At which share of Ga replaced by Si does the lattice parameter c of Ga3Sb2As (Cmc2_1) come to 6.9105 Å, within a tolerance of 0.0040 Å? This is established through calculations with r2SCAN using the unnamed plane-wave code. For this purpose, computations are limited to the values 0, 4.17, 8.33 and 16.67 %.

A first calculation is carried out at 4.17 % and returns 6.9276 Å. The value exceeds the target, but one run gives no indication of the direction to take. A second run at 0 % gives 6.9485 Å. According to a linear estimate from the last two runs, the target lies at about 7.6 %. The calculation is carried out at 8.33 %, the nearest available setting, and produces 6.9123 Å. The target is thereby reached within the tolerance, and the search closes after three runs.

The runs described above are listed in the following table in the order in which they were carried out.

```
share replaced (%)   c (Å)
4.17                6.9276
0                   6.9485
8.33                6.9123
```